We search 11 crystals that contain antimony for a minimum direct gap of 1.28 eV, within 0.20 eV, calculating one candidate after another with PBEsol as implemented in Quantum ESPRESSO.

Each candidate's mean nearest-neighbour distance has been calculated before, and the values are gathered here.

```json
[
  {"candidate": "Ga3SbP2 (Imm2)", "mean nearest-neighbour distance (Å)": 2.396},
  {"candidate": "NaSbSeO (R3m)", "mean nearest-neighbour distance (Å)": 2.545},
  {"candidate": "KSbF6 (P4_2/mcm)", "mean nearest-neighbour distance (Å)": 1.999},
  {"candidate": "Al2GaSbP2 (P3m1)", "mean nearest-neighbour distance (Å)": 2.405},
  {"candidate": "SnSb2O6 (P-31m)", "mean nearest-neighbour distance (Å)": 2.069},
  {"candidate": "TaSbO5 (Amm2)", "mean nearest-neighbour distance (Å)": 1.930},
  {"candidate": "NbRuSb (half-Heusler)", "mean nearest-neighbour distance (Å)": 2.651},
  {"candidate": "NaSbF6 (Fm-3m)", "mean nearest-neighbour distance (Å)": 1.958},
  {"candidate": "LiNbAlSbO6 (Pm)", "mean nearest-neighbour distance (Å)": 1.889},
  {"candidate": "Ba2InSbTe5 (Cmc2_1)", "mean nearest-neighbour distance (Å)": 2.985},
  {"candidate": "CaTaSbO6 (F-43m)", "mean nearest-neighbour distance (Å)": 2.048}
]
```

For crystals that contain antimony, a larger mean nearest-neighbour distance has mostly gone along with a smaller minimum direct gap in earlier results. That trend guides which candidate to try.

First up is Al2GaSbP2, which gives 0.57 eV. Since the result is below the target, the next candidate should have a smaller mean nearest-neighbour distance. We pick Ga3SbP2 (2.396 Å), which gives 0.65 eV. The last result is too low, which points to a crystal with a smaller mean nearest-neighbour distance. For CaTaSbO6, with 2.048 Å, we get 3.18 eV. The last result is too high, which points to a crystal with a larger mean nearest-neighbour distance. For SnSb2O6, with 2.069 Å, we get 1.46 eV. That does it. The calculation for SnSb2O6 gives 1.46 eV, which meets the target after four runs.